Finding the biaxial strain in the (0001) plane that gives HgCdTe2 (P3m1) a chosen mean nearest-neighbour distance

Our task is to find the biaxial strain in the (0001) plane at which HgCdTe2 (P3m1) has a mean nearest-neighbour distance of 2.8266 Å, within 0.0006 Å. Calculations with PET-MAD-S 1.6+D3(BJ), run in UPET, will answer it. Only the settings 0, +0.5, +1 and +1.5 % are open to calculation, and no values in between can be tried.

We begin at 0 % and obtain 2.8226 Å. So far the value is too low. Physics gives a clear hint here: stretching a crystal usually moves its atoms apart. Following that hint, we move to +1 % and obtain 2.8311 Å. The last two points, joined by a straight line, reach the target at about +0.47 %. At +0.5 %, the nearest setting, the result is 2.8270 Å. That is close enough to the target of 2.8266 Å, so we stop.